Exercise: find the biaxial strain in the (001) plane for which the minimum direct gap of SiO2 (C222_1) equals 5.590 eV to within 0.007 eV. We use PBEsol, as implemented in Quantum ESPRESSO 7.5. The crystal structures were relaxed beforehand with PBE. The allowed settings are -2.4, -1.2, 0, +1.2 and +2.4 %, and no others.

Step 1: run at 0 %. The value is 5.554 eV. That is too low. A single point does not show the trend. A run at -2.4 % gives 5.625 eV. A linear estimate from the last two runs gives about -1.2 %. The nearest setting we can use is -1.2 %. There the value is 5.588 eV. The result at -1.2 %, 5.588 eV, is close enough to 5.590 eV. We stop after three runs.